## Matching a wanted minimum direct gap among crystals that contain selenium

Our goal is a crystal with a minimum direct gap of 1.33 eV, within 0.09 eV, among 14 crystals that contain selenium. With GLLB-SC in GPAW, we calculate one candidate at a time until we find one. All calculations start from structures that were relaxed with HSE06 in a previous step.

The mean atomic mass of every candidate is known in advance and is given in the following table.

```
candidate,structure,mean atomic mass (u)
MgPb2SeS2,P-3m1,97
SrCuSeF,P4/nmm,62
MgZnPbSe3,P3m1,89
ScCuSe2,R-3m,67
Ga2Se3,Cc,75
HgPbSe2,P-4m2,141
MgSnPbSe3,P3m1,98
Bi2SeO2,I4/mmm,106
Mg5TeSe4,I4/m,57
SrSe,CsCl type,83
MgCd2HgSe4,I-42m,96
Mg2SeS,P-4m2,40
ZnBePbSe3,P3m1,86
AlAgSe2,I-42d,73
```

Since earlier results for crystals that contain selenium show that those with a higher mean atomic mass mostly have a smaller minimum direct gap, we let the mean atomic mass guide our choice. Our first choice is Mg5TeSe4. Its minimum direct gap is 3.58 eV. Too high. A crystal with a higher mean atomic mass should bring us closer, so we try Bi2SeO2 with 106 u, which gives 2.50 eV. Because the value is above the target, we look for a higher mean atomic mass and take HgPbSe2 (141 u). Its result is 1.30 eV. The search among the crystals is complete, since this one meets the target of 1.33 eV.